Which of 11 crystals of space group Immm has a volume per atom of 12.309 Å³, within a tolerance of 0.300 Å³? To answer this, the volume per atom is computed for each candidate in turn with PBE in CP2K. The candidates and their known values of the mean atomic mass are presented in the following table.

```
candidate    mean atomic mass (u)
Pd2Pt4Si2Ge                124.66
Co2PtSi6                    53.50
TaNbAl2O8                   37.98
Co2RuSi6                    43.05
Al2GaN3                     27.62
Co2PtGe6                    83.19
Ti2VCN2                     31.12
Sc3NiC4                     30.20
Zr2ZnNiGe2                  75.30
HgPb2Se3                   141.98
Ta3B4                       83.73
```

Among crystals of space group Immm, previous calculations indicate that a higher mean atomic mass generally accompanies a larger volume per atom. The search is directed accordingly. The first calculation concerns Co2PtGe6 and yields a volume per atom of 16.572 Å³. Since the value exceeds the target, the search turns to a crystal with a lower mean atomic mass, namely Co2PtSi6 (53.50 u). The result is 13.931 Å³. A linear estimate from the last two results puts the target near a mean atomic mass of 35.27 u. Of the candidates still available, TaNbAl2O8, at 37.98 u, is closest, and its calculation yields 10.563 Å³. A linear estimate based on the last two calculations gives a mean atomic mass of approximately 46.03 u. The search continues with Co2RuSi6, whose mean atomic mass of 43.05 u is the nearest available, and obtains 13.599 Å³. The search ended without a match. The results obtained and the rule that guided the search indicate that the sought crystal would have a mean atomic mass between 37.98 u and 43.05 u, yet none of the remaining candidates falls within that range. The closest result was that of Co2RuSi6, at 13.599 Å³.